Target: an ionisation energy of 6.47 eV, within 0.09 eV. Candidates: 13 films with (11-20) faces. Method: PBE in VASP, one candidate per run.

For each candidate, the mean nearest-neighbour distance is known from earlier calculations. The values are as follows.

| candidate | crystal structure | film | mean nearest-neighbour distance (Å) |
|---|---|---|---|
| MgCdSeS(11-20) | P3m1 | 6.3 Å | 2.49 |
| Y2SeO2(11-20) | P-3m1 | 3.8 Å | 2.26 |
| BaCd2Sb2(11-20) | P-3m1 | 9.7 Å | 3.01 |
| La2ScAlO6(11-20) | R-3 | 11.2 Å | 2.02 |
| AlInCdO4(11-20) | R3m | 5.0 Å | 1.96 |
| MgSiO3(11-20) | R3c | 9.8 Å | 1.75 |
| ScInCdO4(11-20) | R3m | 7.0 Å | 2.09 |
| MgO(11-20) | P6_3/mmc | 7.0 Å | 1.99 |
| InAlSb2(11-20) | R3m | 9.1 Å | 2.73 |
| Zn2TeSe(11-20) | R3m | 4.2 Å | 2.46 |
| Ca2NCl(11-20) | P-3m1 | 3.6 Å | 2.33 |
| Cd3Te2Se(11-20) | P3m1 | 4.6 Å | 2.70 |
| In2SbP(11-20) | R3m | 4.4 Å | 2.60 |

The choice follows a trend from earlier results for films with (11-20) faces: where the mean nearest-neighbour distance is larger, the ionisation energy is mostly lower.

1. The first candidate is In2SbP(11-20). Its ionisation energy comes out at 5.08 eV.
2. Below the target, the search moves to a smaller mean nearest-neighbour distance and takes ScInCdO4(11-20) (2.09 Å). This gives 5.63 eV.
3. Since this is too low, a crystal with a smaller mean nearest-neighbour distance is taken next: MgSiO3(11-20), with a mean nearest-neighbour distance of 1.75 Å, which gives 6.46 eV.

With 6.46 eV, MgSiO3(11-20) meets the target.